The question was at which biaxial strain in the (001) plane the minimum direct gap of ZrHfO4 (P-4m2) reached 4.14 eV, within 0.02 eV. It was answered with PBEsol calculations in Quantum ESPRESSO. Structural relaxation had been done beforehand with PBE. Runs were available for -1, 0, +1 and +2 %, and only for these.

The run at 0 % came first and yielded 4.30 eV. Too high so far. The direction could not be told from one run, so a run at +2 % was added, which gave 3.93 eV. A linear estimate from the last two runs put the target at about +0.9 %. The run was made at +1 %, the closest setting available, and gave 4.14 eV. The result lay within the tolerance of the target, so no further runs were made.